At what share of Si replaced by Bi does the volume per atom of Si (Pm-3m) come to 32.1 Å³, within 0.8 Å³? To answer this, we ran calculations with r2SCAN in GPAW at a sequence of settings. Our runs are restricted to 0, 25, 62.5, 87.5 and 100 %, which means any answer must come from among these points.

We began at 25 % and obtained 20.8 Å³. As the value fell short of the target and one point could not show the way, we added a run at 87.5 %, which returned 32.5 Å³. This lies within the tolerance, so the search ended here after two runs. Exactly 32.1 Å³ would, on interpolating between the runs, be reached at about 85.4 %.